We look for a crystal with a minimum direct gap of 0.322 eV, give or take 0.060 eV, among 14 crystals of four elements. The minimum direct gap is computed for one candidate after another, with SCAN in VASP 6.6.1. We took structures that had already been relaxed with r2SCAN+rVV10. The following table gives the known mean atomic mass of each candidate.

| candidate | structure | mean atomic mass (u) |
|---|---|---|
| WMo3Te5S3 | Cm | 100.49 |
| Ni2P2Se3S3 | R3 | 51.24 |
| Ge4SnTe4Se | R3m | 99.86 |
| Mn2P2Se3S3 | R3 | 50.49 |
| Ge8Te3Se4S | Pm | 81.99 |
| HfTi2GeO8 | Pmm2 | 39.57 |
| Ge4TeSe2S | Pm | 76.02 |
| ScGeSbS4 | R3m | 52.51 |
| ScGeSbSe4 | R3m | 79.32 |
| Pb4Sb2Te2S5 | R-3m | 114.45 |
| Mo4Te4Se3S | Cm | 96.93 |
| SrSnBr2O2 | P4mm | 66.36 |
| MgCdSn2O4 | P4mm | 54.77 |
| Pb8Te3Se4S | Pm | 149.27 |

For crystals of four elements, earlier calculations suggest that the mean atomic mass and the minimum direct gap tend to move in opposite directions: a higher mean atomic mass mostly means a smaller minimum direct gap. That guides which candidate to try. Our first calculation is for Ge4TeSe2S and gives 0.943 eV. The result is too high, so the next mean atomic mass should be higher. Ge4SnTe4Se has 99.86 u. It gives 0.634 eV. Following a straight line through the two latest results, we aim for a mean atomic mass of about 123.93 u. That points to Pb4Sb2Te2S5 (114.45 u), which gives 0.379 eV. That matches the target of 0.322 eV, and the search ends after three runs.